Li2O (Pnma): electron affinity against thickness of a film with (010) faces

Li2O (Pnma): vary thickness of a film with (010) faces until the electron affinity is 1.07 eV (tolerance 0.01 eV). Calculated with HSE06 using VASP. Runs are available only at 4.6, 6.2, 7.7 and 9.3 Å.

Initial setting 7.7 Å, result 0.97 eV. Value too low. Probe at 4.6 Å to find the direction: 1.07 eV. That meets the tolerance. No further runs needed.